### A search over crystals that contain gallium for a given effective electron mass

Which of the 13 crystals that contain gallium reaches an effective electron mass of 0.106 mₑ, within 0.010 mₑ? The candidates are calculated in turn with r2SCAN+D3(BJ), using VASP 6.6.1. The calculations use structures that had previously been relaxed with PBE+D3(BJ). For each candidate, the band gap has already been calculated. These values are collected in the following table.

| candidate | band gap (eV) |
|---|---|
| Sr3Ga2Cl2O5 (I4/mmm) | 2.396 |
| GaInS2 (P3m1) | 1.376 |
| Ga3InSe3S (P3m1) | 1.234 |
| GaBAsN (P-6m2) | 0.893 |
| GaInSe2 (P3m1) | 0.758 |
| GaInSe2 (P-6m2) | 0.903 |
| Ga3P3H2 (R3m) | 1.749 |
| Al2Ga5InSe8 (P3m1) | 1.251 |
| AlGaB2N4 (Pmm2) | 2.898 |
| Ga4TeSe3 (P3m1) | 0.856 |
| GaIn3Te2Se2 (P3m1) | 0.394 |
| GaInSeS (Cm) | 1.405 |
| GaInSe2 (P-3m1) | 0.856 |

Earlier results for crystals that contain gallium show that those with a larger band gap mostly have a larger effective electron mass. This guides the choice of the next candidate. We begin with Ga3InSe3S, which gives 0.142 mₑ. The result exceeds the target. The next candidate therefore has a smaller band gap: GaInSe2 (P-6m2) (0.903 eV), which gives 0.118 mₑ. According to a straight line through the last two points, the target lies at a band gap of about 0.738 eV. The remaining candidate closest to this is GaInSe2 (P3m1) (0.758 eV), giving 0.112 mₑ. The search ends with GaInSe2 (P3m1): its value of 0.112 mₑ meets the target, after three runs in total.